## Finding the biaxial strain in the (001) plane that gives SnS (Pnma) a chosen density

For SnS (Pnma), which biaxial strain in the (001) plane gives a density of 4.999 g/cm³, to within 0.010 g/cm³? Calculations with HISS, run in the unnamed plane-wave code, will tell us. The runs are restricted to -3, -1.5, 0, +1.5 and +3 %, and no other settings can be used.

We start at 0 %, which gives 4.957 g/cm³. The value so far is too low. Since stretching a crystal usually lowers its density, the next setting should be -1.5 %, which gives 5.002 g/cm³. As this falls within the tolerance, we stop the search, having made two runs in total.